### Finding a target band gap within crystals that contain phosphorus

The task is to find, among 12 crystals that contain phosphorus, a crystal whose band gap is 2.175 eV, within 0.200 eV. Each candidate is calculated in turn with HSE06@PBE as implemented in GPAW 26.7.0. Relaxation of the crystal structures had been carried out earlier, with PBE.

The following table gives the mean atomic mass, which is known for all candidates.

| candidate | mean atomic mass (u) |
|---|---|
| Al3Ga3As5P (P3m1) | 58 |
| Al2BAs2P (Imm2) | 41 |
| AlGaIn6P8 (P1) | 65 |
| GaInAsP (Pmm2) | 73 |
| Bi2Sb2PClO4 (Cm) | 79 |
| In3BP4 (Pm) | 60 |
| AlP3O9 (Cc) | 20 |
| RbPH2O4 (P2_1/c) | 23 |
| GaAlP2 (F-43m) | 40 |
| Ga6PN5 (P31m) | 43 |
| Bi3PO7 (P-1) | 70 |
| Ga10SbAsP8 (Pm) | 57 |

For crystals that contain phosphorus, earlier results indicate that the band gap is mostly smaller when the mean atomic mass is higher. The search makes use of this.

For AlGaIn6P8, the first candidate, the band gap comes out as 1.443 eV.

The result lies below the target. Moving to a lower mean atomic mass, we calculate In3BP4 (mean atomic mass 60 u) and find 0.786 eV.

Against the expected trend, In3BP4 moves the result away from the target, which shows that the mean atomic mass is not all that counts. We continue the search. Since the result is too low, the next candidate should have a lower mean atomic mass. We choose Ga6PN5, with 43 u, and obtain 2.223 eV.

No further crystals need to be examined, since this one meets the target within the tolerance.